Using VASP with PBE+D3(BJ), runs for Mo2Se3S (P-6m2) at different values of biaxial strain in the (0001) plane are made until the minimum direct gap comes within 0.020 eV of 0.754 eV. We can run at -1.5, -0.75, 0, +0.75 and +1.5 %, with nothing in between.

At 0 %, the first calculation returns 0.922 eV. Above target so far. To find out which way to go, the next run is at -0.75 % and gives 1.007 eV.

Fitting a straight line to the last pair of runs points to about +1.48 %. At +1.5 %, the nearest setting on offer, the result is 0.761 eV. This meets the tolerance. Search finished.